We have 12 crystals of space group P-62m. We want one with a density of 4.966 g/cm³, give or take 0.300 g/cm³. Each candidate is calculated separately with PBEsol in the unnamed plane-wave code. We already know the mean atomic mass of each candidate. They are shown in the table below.

```
candidate,mean atomic mass (u)
Ni2Ge,63.34
Pd5Mo,104.68
Ti5V,48.38
Ca3Ag3SbAs2,79.49
Ta2RuN3,84.17
BaF2,58.44
TiNiGe,59.73
CrFeGe,60.16
Ti6Ga2B,48.61
Ca2AsH3O6,21.17
CaAgP,59.64
YAgGe,89.80
```

The mean atomic mass is a good guide here. For crystals of space group P-62m, earlier results show that a higher mean atomic mass mostly means a higher density. We choose candidates with this in mind.

We start with Ti6Ga2B. The calculation gives 5.418 g/cm³. The value lies above the target. The next candidate should have a lower mean atomic mass. Ti5V has 48.38 u, and it gives 4.987 g/cm³. This crystal is the one we wanted. The search ends after two runs.